Our aim is a crystal with a Young's modulus of 255 GPa, within 3 GPa, among 10 crystals that contain tin. We calculate candidates one after the other with LDA in CP2K. Earlier calculations provide the formation energy of each candidate, listed below.

| candidate | structure | formation energy (eV/atom) |
|---|---|---|
| LaSn2Pb | P4/mmm | -0.557 |
| Si4Ge6SnPb | Pmm2 | 0.081 |
| CdSnO2 | I4mm | -1.282 |
| TiSn3S8 | R-3m | -0.689 |
| GeSn2TeSe3 | Cm | -0.220 |
| SnC | P6_3mc | 0.825 |
| TiSnSe4 | P3m1 | -0.698 |
| TiSnS4 | Imma | -0.934 |
| SnBiSbTe4 | P2_1/m | -0.185 |
| SnS2 | P6_3mc | -0.497 |

For crystals that contain tin, earlier results show that the Young's modulus mostly rises with the formation energy, with a higher formation energy giving a higher Young's modulus. This steers the search.

1. Our first calculation, for TiSn3S8, yields a Young's modulus of 71 GPa.
2. The result is too low, so we move to a crystal with a higher formation energy: SnC, with 0.825 eV/atom. It gives 257 GPa.

The result identifies this crystal as the one sought, which completes the search.